Finding a target band gap among crystals of space group F-43m

I tried to identify which of 13 crystals of space group F-43m has a band gap matching 3.57 eV within 0.20 eV. For this I ran HSE06@PBE calculations in GPAW 26.7.0, one candidate at a time. All structures were taken from an earlier relaxation with PBE.

Before calculating anything, I listed the known mean atomic mass of every candidate.

```
candidate,mean atomic mass (u)
MgZnAl4O8,23.26
MgZnGa4O8,35.47
SrLaTlWO6,71.07
K2ZrZnSe4,68.84
TlClO4,50.64
MgZnIn4O8,48.35
ZnAl4CdO8,29.55
CsRbSnBr6,90.72
Cd2SeS,83.96
CaMgRh4O8,43.14
SrLaNbZnO6,48.08
GeSnO4,42.56
KSrHfBiO6,61.02
```

Since earlier results for crystals of space group F-43m show that a higher mean atomic mass mostly means a smaller band gap, I used the mean atomic mass to decide where to look next.

I began the search with KSrHfBiO6 and obtained 2.95 eV. This was too low, so I chose a crystal with a lower mean atomic mass next: MgZnIn4O8, whose mean atomic mass is 48.35 u. It gave 2.97 eV. Because the result was too low, I looked for a lower mean atomic mass and chose GeSnO4 at 42.56 u. I got 3.67 eV. This crystal is the one I was looking for, so the search ended there.